Which biaxial strain in the (001) plane gives Zn2Be2Te3S (Cm) a density of 5.110 g/cm³, within 0.009 g/cm³? Runs with PBEsol in VASP are carried out until this is settled. Each run must use one of the following settings: 0, +1, +2 and +3 %.

At 0 %, the calculation yields 5.174 g/cm³.

The value obtained so far is too high. Since stretching a crystal usually lowers its density, the next run uses +1 %, which gives 5.112 g/cm³.

This result lies within the tolerance of the target, and the search ends here.